Using VASP 6.6.1 with PBEsol, several runs were made to find the biaxial strain in the (0001) plane at which TiSi6C7 (R3m) has a volume per atom of 10.694 Å³, allowing a difference of 0.030 Å³. Only a fixed set of settings is available for the runs, namely -1.5, -0.75, 0, +0.75 and +1.5 %.

The value at -1.5 %, the first setting tried, is 10.423 Å³. Because stretching a crystal usually gives it more volume, and the value at this point is too low, it makes sense to move to 0 %. This run gave 10.694 Å³. This meets the target of 10.694 Å³ within the tolerance, and the search ends.